# Dependence of the lattice parameter c of HfB2 (P6/mmm) on pressure

For HfB2 (P6/mmm), the aim is a lattice parameter c of 3.4435 Å within 0.0020 Å, reached by varying the pressure. The runs use PBEsol in Quantum ESPRESSO 7.5. Runs can be carried out at 0, 2.5, 5 and 10 GPa, and at no other setting.

At 0 GPa, the initial run gives 3.4546 Å. It is known that pressure usually shortens the lattice parameters. As the result so far is too high, the search moves to 5 GPa, where the value is 3.4307 Å.

The last two runs, joined by a straight line, point to roughly 2.3 GPa. At 2.5 GPa, the closest setting that can be used, the result is 3.4424 Å. This value lies within the tolerance of the target, so the search stops here.

All runs described above appear in the table below, in the order of their execution.

| pressure (GPa) | c (Å) |
|---|---|
| 0 | 3.4546 |
| 5 | 3.4307 |
| 2.5 | 3.4424 |